Screening crystals of space group R-3 for a target Debye temperature

Which of 12 crystals of space group R-3 has a Debye temperature of 431 K, within 10 K? The Debye temperature is calculated for one candidate at a time with MACE-MPA-0 in MACE.

The following table lists the known mean atomic mass of every candidate.

```
candidate,mean atomic mass (u)
Co2Te3,100.13
Na2NbBiO6,44.39
Ge,72.63
Sr2LaRuO6,51.12
ZnHgC2O6,38.60
Ca2LaRuO6,41.61
La4Zr3O12,53.75
Cd4SiGeSn2O12,48.99
YScO3,36.37
Ca2LaIrO6,50.73
La4Al3GaO12,44.91
Li16Nb2P8O,20.76
```

Since earlier results for crystals of space group R-3 show a lower Debye temperature mostly where the mean atomic mass is higher, the candidates are chosen with this in mind.

The first candidate is Na2NbBiO6, with a Debye temperature of 418 K.

Since the result is too low, the next candidate has a lower mean atomic mass. Ca2LaRuO6, with 41.61 u, gives 438 K.

The target is met by Ca2LaRuO6, at 438 K.